**How the biaxial strain in the (10-10) plane is chosen to give Zn2GeSnO6 (R3) a wanted mean nearest-neighbour distance**

For Zn2GeSnO6 (R3), a mean nearest-neighbour distance of 1.938 Å is wanted, with a tolerance of 0.002 Å. The biaxial strain in the (10-10) plane is changed from run to run, and the mean nearest-neighbour distance is calculated each time with SevenNet-0 in SevenNet. Calculations can be run only at the following settings: -3, -1.5, 0, +1.5 and +3 %.

A value of 1.969 Å is found in the first run, which is made at 0 %. So far the result is too high. It is known that stretching a crystal usually moves its atoms apart. Accordingly, -1.5 % is tried next, and 1.954 Å is obtained. The next setting is found with a straight line through the last two runs, which meets the target at about -3.1 %. At -3 %, the nearest setting available, a value of 1.938 Å is obtained. The target is therefore met within the tolerance, and the search ends here after three runs.